### Finding the thickness of a film with (110) faces that gives BN (zinc blende) a desired band gap

At which thickness of a film with (110) faces does the band gap of BN (zinc blende) come to 3.11 eV, within 0.02 eV? We settle this by calculations with r2SCAN+rVV10 in VASP. All structures were first relaxed with r2SCAN and then used as they were. Calculations are available only at the following settings: 3.8, 7.6, 11.5 and 15.3 Å.

Starting at 7.6 Å, the result is 3.04 eV. The value is below the target, but a single run does not show the direction, so we try 3.8 Å next and obtain 1.05 eV. That moved away from the target. The next run is therefore on the other side, at 11.5 Å, and gives 3.06 eV. The last step went the right way but not far enough, so we go on to 15.3 Å, which gives 3.10 eV. This is close enough to 3.11 eV to end the search, which took four runs in total.

The table below lists every run described above, in the order in which it was carried out.

| thickness (Å) | band gap (eV) |
|---|---|
| 7.6 | 3.04 |
| 3.8 | 1.05 |
| 11.5 | 3.06 |
| 15.3 | 3.10 |